At what biaxial strain in the (0001) plane does the density of states near the Fermi level of HfRhGe (P-62m) reach 0.49 states/eV per atom within 0.01 states/eV per atom? Runs with r2SCAN in VASP 6.6.1 settle this. Calculations are available only at -3, -2, -1 and 0 %, so the answer must be chosen from these settings.

The search begins at 0 % with a value of 0.57 states/eV per atom. A value above the target at the extreme first setting leaves only the settings on one side. Of these, −1 % comes next and yields 0.53 states/eV per atom. The last two points, joined by a straight line, meet the target at roughly −2.0 %. The closest available setting is −2 %, with a result of 0.49 states/eV per atom. With this result inside the tolerance, the search stops.